This search covers 11 crystals of space group I-4m2. The target is a minimum optical phonon frequency of 47.3 cm⁻¹, within 4.0 cm⁻¹, and each candidate gets its own MACE-MPA-0 run in MACE. For each candidate, the bulk modulus is known from earlier calculations:

```
candidate  bulk modulus (GPa)
LaTi2TaO8                 173
Ga5As4P                    69
In5As2P3                   63
MnCdTeSe                   39
AlB2PN2                   156
ZrNiRuSi2                 196
Mg3Hg2Se5                  41
ThGaSi                    107
Al4GaP5                    93
Si5GeC4                   170
AlGa4As4P                  72
```

For crystals of space group I-4m2, those with a higher bulk modulus mostly have a higher minimum optical phonon frequency. We use this to choose the next candidate. The first candidate is Al4GaP5. Its minimum optical phonon frequency comes out as 87.7 cm⁻¹. Above target. Mg3Hg2Se5 has a lower bulk modulus, 41 GPa, and gives 15.4 cm⁻¹. A straight line through the last two results puts the target at a bulk modulus of about 64 GPa. Of the remaining crystals, In5As2P3 comes nearest (63 GPa). It gives 47.7 cm⁻¹. This crystal is the one we were looking for.